# On the strain along [001] under uniaxial stress at which SiGeO4 (I4_1md) attains a set minimum optical phonon frequency

Sought: the strain along [001] under uniaxial stress at which the minimum optical phonon frequency of SiGeO4 (I4_1md) reaches 176.67 cm⁻¹, within 0.60 cm⁻¹. This is answered by calculations with PBEsol in the unnamed plane-wave code. Calculations are possible at -2, -1, 0, +1 and +2 % and at no other setting.

A first run at 0 % gives 183.14 cm⁻¹. This lies above the target. For a second point, the run at -2 % gives 177.07 cm⁻¹. This is within the tolerance of the target, and the search ends.